One candidate at a time, the ionisation energy of 13 films with (11-20) faces is calculated with HSE06 in VASP until one comes to 5.84 eV within 0.10 eV. Each structure had first been relaxed with PBE. The table sets out the band gap of every candidate, as known from earlier calculations.

```
candidate           crystal structure                    film  band gap (eV)
MgSiO3(11-20)                     R3c                   9.8 Å           5.05
Si3Sn(11-20)                      R3m         8.1 Å, H-capped           1.80
GaInSb2(11-20)                   P3m1                   9.1 Å           1.47
In4SbAsP2(11-20)                    –  9 Å, As at the surface           1.40
MnCdS2(11-20)                     R3m                   4.1 Å           2.38
AlGaPN(11-20)                    P3m1                   5.3 Å           1.91
ZnHg2SeS2(11-20)                 P3m1                   8.3 Å           1.81
GaIn2SbAs2(11-20)                P3m1                   4.4 Å           1.94
Mg2GeSe3(11-20)                 P-3m1                   3.9 Å           2.96
Al3AsP2(11-20)                   P3m1                   3.9 Å           2.93
Ca2TeSe(11-20)                   R-3m                   6.5 Å           1.79
In6BiSb3As2(11-20)                  –  7 Å, As at the surface           0.80
PbSb2O6(11-20)                  P-31m                   8.1 Å           3.49
```

Earlier results for films with (11-20) faces show that those with a larger band gap mostly have a higher ionisation energy, which guides the choice.

A first calculation, for In6BiSb3As2(11-20), gives 5.01 eV. As the value is below the target, Ca2TeSe(11-20) is chosen next for its larger band gap of 1.79 eV. It yields 4.49 eV. Contrary to the rule of thumb, the result for Ca2TeSe(11-20) moves away from the target, so the band gap is only a rough guide. The search continues. As the value is below the target, Mg2GeSe3(11-20) is chosen next for its larger band gap of 2.96 eV. It yields 6.30 eV. The straight line through the two latest results meets the target at a band gap near 2.66 eV. The next candidate, Al3AsP2(11-20) (2.93 eV), returns 6.39 eV. The result for Al3AsP2(11-20) moved away from the target, against the rule of thumb, so the band gap is not all that counts. The search continues. As the value is above the target, GaIn2SbAs2(11-20) is chosen next for its smaller band gap of 1.94 eV. It yields 5.42 eV. A straight line through the last two results puts the target at a band gap of about 2.37 eV. Of those left, MnCdS2(11-20) comes nearest (2.38 eV) and gives 5.84 eV. The result is close enough to the target, and the search among crystals stops here.